The following question is considered: at which pressure is a lattice parameter c of 6.9248 Å obtained for Cd2SeS (P3m1), within 0.0040 Å? It is answered by calculations with r2SCAN in VASP 6.6.1. The settings open to calculation are restricted to 0, 0.5, 1, 1.5 and 2 GPa.

The first run, at 0 GPa, gives 6.9365 Å. Because the current result is too high and pressure usually shortens the lattice parameters, the search proceeds to 0.5 GPa. The value found there is 6.9176 Å. Between 0 GPa and 0.5 GPa, which are adjacent among the available settings, the result passes through the target of 6.9248 Å. Neither setting, however, gives a value within the tolerance. The nearest value, 6.9176 Å, is found at 0.5 GPa, and a straight line between the two results meets the target at about 0.31 GPa.